**Biaxial strain in the (0001) plane and the in-plane stress of SiGe4SnN8 (R3m)**

For SiGe4SnN8 (R3m), we look for the biaxial strain in the (0001) plane at which the in-plane stress equals 4.601 GPa within a tolerance of 0.500 GPa. The answer is found by running revPBE calculations in the unnamed code at several settings. Because runs are possible only at -1, -0.5, +0.5 and +1 %, any setting outside this list lies beyond what the data set can address.

The first run, at -0.5 %, gives -2.643 GPa.

The value so far was too low, and since more stretching needs more tensile stress, the search moved to +1 %, which gave 4.914 GPa.

This meets the target of 4.601 GPa within the tolerance, and the search stopped after two runs in total.

Between the runs, exactly 4.601 GPa would correspond to about +0.938 %, as estimated by interpolation.